For Ta2NbN3 (R32), the question is what biaxial strain in the (0001) plane gives a volume per atom of 11.11 Å³, within 0.03 Å³. Runs at different settings were calculated in MACE 0.3.16 with MACE-MPA-0. It should be kept in mind that runs are possible only at 0, +1.2, +2.4 and +3.6 %.

The value at 0 %, the first setting tried, is 10.91 Å³. Because stretching a crystal usually gives it more volume, and the value at this point is too low, it makes sense to move to +1.2 %. This run gave 11.09 Å³. The target of 11.11 Å³ is reached at +1.2 %, where the value is 11.09 Å³. This needed two runs.